The volume per atom of TaInO4 (Cmmm) and the biaxial strain in the (100) plane needed to reach a given value

The question for TaInO4 (Cmmm) is this: at which biaxial strain in the (100) plane does its volume per atom come to 12.99 Å³, within 0.04 Å³? Calculations with PBE in VASP will tell us. In answering this, we are restricted to the settings at which a run can be made, namely -2, -1, 0, +1 and +2 %.

Our first run is made at 0 % and returns 12.79 Å³.

So far the result is too low. Physics tells us that stretching a crystal usually gives it more volume, and following that hint we move to +1 %, where the value comes out at 13.00 Å³. The run at +1 % gives 13.00 Å³, which meets the target, so we stop here after two runs.